Screening crystals that contain strontium for a target maximum zone-centre phonon frequency without LO shift

We search 12 crystals that contain strontium for one with a maximum zone-centre phonon frequency without LO shift of 619.5 cm⁻¹ (to within 30.0 cm⁻¹), calculating candidates one by one with PET-OMAD-S+D3(BJ) in UPET. Earlier calculations give the mean nearest-neighbour distance of each candidate, listed below.

```
candidate          structure  mean nearest-neighbour distance (Å)
SrPbPI                  Pmm2                                 2.84
Sr2IBr3                P-6m2                                 2.94
SrHfSb2Te2              P4mm                                 3.00
SrNiO3                P6_3mc                                 2.01
SrZrO3      cubic perovskite                                 2.22
NaSrIn3P4              P-43m                                 2.62
BaSrTi2O6              Fm-3m                                 2.12
SrTiO3      cubic perovskite                                 2.09
SrHfO3      cubic perovskite                                 2.21
SrLiHfBiO6             F-43m                                 2.20
SrC2                    C2/c                                 1.74
SrPbAsI                 Pmm2                                 2.89
```

For crystals that contain strontium, earlier results suggest that the maximum zone-centre phonon frequency without LO shift is mostly lower where the mean nearest-neighbour distance is larger, and the search follows this trend.

SrPbAsI comes first, and its maximum zone-centre phonon frequency without LO shift is 187.6 cm⁻¹.

Since the value falls short, we try SrZrO3, whose mean nearest-neighbour distance is smaller at 2.22 Å. It gives 581.3 cm⁻¹.

By a linear estimate the target lies at a mean nearest-neighbour distance of about 2.15 Å. BaSrTi2O6 (2.12 Å) is the nearest candidate left and gives 800.1 cm⁻¹.

Drawing a straight line through the latest two results gives a mean nearest-neighbour distance of about 2.20 Å. We calculate SrLiHfBiO6 (2.20 Å) and obtain 837.2 cm⁻¹.

The result for SrLiHfBiO6 moved away from the target, against the rule of thumb, so the mean nearest-neighbour distance is not all that counts. We continue the search. To bring the value down, the search moves to a larger mean nearest-neighbour distance and takes SrHfO3 (2.21 Å), which gives 600.7 cm⁻¹.

The search ends here, since this crystal is the one that matches 619.5 cm⁻¹.